# Selecting by mean nearest-neighbour distance among crystals of space group Cm that contain oxygen

Among 10 crystals of space group Cm that contain oxygen, I wanted to find one with a mean nearest-neighbour distance of 2.058 Å, allowing 0.010 Å. Rather than calculating all of them, I computed the mean nearest-neighbour distance with PET-OMat-S in UPET for one candidate after another. I list here the mean atomic mass of the candidates, a quantity already available for all of them.

```
candidate    mean atomic mass (u)
MgVAsO6                        27
Ga3InO6                        42
TaAl2SbO8                      40
MgVPO6                         22
Mg3CdO4                        31
Mg3Zn3Cd2O8                    39
ZnSn2PbO6                      61
Ca3NbVO8                       30
Sc2FeSbO6                      36
MgVSbO6                        33
```

To choose among the candidates, I rely on a trend seen in earlier results for crystals of space group Cm that contain oxygen: where the mean atomic mass is higher, the mean nearest-neighbour distance is mostly larger as well.

1. The first candidate is Ca3NbVO8, with a mean nearest-neighbour distance of 1.917 Å.
2. Since the value falls short of the target, the next candidate should have a higher mean atomic mass. I chose Ga3InO6 (42 u) and obtained 1.933 Å.
3. This is too low, so I turned to a crystal with a higher mean atomic mass: ZnSn2PbO6, whose mean atomic mass is 61 u. It gives 2.058 Å.

The search is over: this is the crystal that meets the target of 2.058 Å.